Target: a minimum direct gap of 0.98 eV for Zn2CdHgS4 (Cm), within 0.01 eV. Calculations with AM05 in SIESTA search over biaxial strain in the (100) plane. Available settings for runs: -3, -2, -1 and 0 %, and none in between.

The search starts at 0 % and gets 1.03 eV. The first run used the extreme setting and gave a value that is too high, so only settings on one side remain. The next is -2 %, which gives 0.98 eV. This is within tolerance of the target, 0.98 eV, and the search ends after two runs.